We looked for the biaxial strain in the (001) plane that brings the density of Hf4CrN5 (I4/m) to 13.408 g/cm³ (tolerance 0.030 g/cm³), calculating with PBEsol in VASP. Calculations can only be run at the following settings: -3, -2, -1 and 0 %.

At 0 % the result is 12.756 g/cm³. So far the result is too low, and stretching a crystal usually lowers its density. That points to -1 %, which gives 12.970 g/cm³.

Drawing a straight line through the last two results suggests about -3.0 %. The nearest setting we can use is -3 %, giving 13.412 g/cm³. That is within the tolerance of the target, so the search stops here.